Which of 9 crystals that contain iron has a degree of spin polarisation near the Fermi level of 45.67 %, within 1.00 %? We calculate the degree of spin polarisation near the Fermi level with r2SCAN in the unnamed code, one candidate at a time. Before these calculations, the structures had been relaxed with another method, PBE. Here are the candidates with their mean atomic mass, which is known in advance.

\begin{tabular}{lrr}
\hline
candidate & structure & mean atomic mass (u) \\
\hline
FeO & rock salt & 35.9 \\
FeCo & CsCl type & 57.4 \\
FeCoPd2 & P4/mmm & 81.9 \\
Fe5Co2Pd3 & P4/mmm & 71.6 \\
FeCoNi2 & P4/mmm & 58.0 \\
Al2Ga3Fe5 & C2/m & 54.2 \\
Fe5Co2Ni3 & P4/mmm & 57.3 \\
Fe4Ni & C2/m & 56.4 \\
AlGaFe2 & P4/mmm & 52.1 \\
\hline
\end{tabular}

The choice of candidate is guided by earlier results for crystals that contain iron, in which a higher mean atomic mass mostly came with a lower degree of spin polarisation near the Fermi level. A first calculation for FeCo gives 12.17 %. Since the result is below the target, we look for a lower mean atomic mass. AlGaFe2, at 52.1 u, gives 67.73 %. Drawing a straight line through the previous two points, the target should be near a mean atomic mass of 54.2 u. The nearest remaining candidate is Al2Ga3Fe5, at 54.2 u, which gives 46.04 %. That is close enough to 45.67 %, and the search among the crystals is complete.